Find one of 10 crystals of four elements whose effective hole mass is 0.43 mₑ, within 0.06 mₑ. You compute the candidates one after another using r2SCAN in VASP. A separate PBEsol relaxation fixed the crystal structures before this step. Previous calculations supply the band gap of all candidates, listed below.

| candidate | structure | band gap (eV) |
|---|---|---|
| AlIn6As3P4 | R3m | 0.70 |
| LiScZr2O6 | C2/m | 3.97 |
| AlGa6As4P3 | R3m | 1.35 |
| Sr2HfPbO6 | P4/m | 2.03 |
| AlGaInAs3 | Cm | 1.07 |
| Li3Al2GaO6 | C2/m | 6.04 |
| SiGeSn2O8 | Cmmm | 2.16 |
| ZrSiGe2O8 | P3m1 | 3.98 |
| YSc3In3N7 | R3m | 1.45 |
| VCdBiO6 | P-1 | 1.16 |

For crystals of four elements, previous calculations show that band gap and effective hole mass mostly rise together. A larger band gap thus points to a larger effective hole mass, and we choose accordingly.

The first candidate is AlIn6As3P4, and its effective hole mass comes out as 0.16 mₑ.

That is too low, so the next candidate has a larger band gap: AlGa6As4P3, with 1.35 eV. It gives 0.21 mₑ.

From a linear estimate, the target sits at a band gap of about 4.21 eV. ZrSiGe2O8, with 3.98 eV, is the nearest candidate left and gives 2.06 mₑ.

A straight line through the two latest results reaches the target at a band gap of about 1.66 eV. The best match left is YSc3In3N7 (1.45 eV), and it yields 0.44 mₑ.

That matches the target of 0.43 mₑ, and the search ends after four runs.